The aim of this part of the work was to locate the pressure for which the minimum direct gap of SrZrAl2O6 (R32) equals 5.61 eV within a tolerance of 0.01 eV. The calculations were carried out with HSE06@PBE in GPAW. All calculations were performed on structures that had previously been relaxed with PBEsol. Since runs are possible only at 0, 4, 8 and 16 GPa, the answer is restricted to these values.

At 8 GPa, the initial run gives 5.64 eV.

This value is too high, and since a single run does not show in which direction to proceed, a second calculation was performed at 4 GPa, giving 5.61 eV. The result is thus within the tolerance, and the search concluded after two runs in total.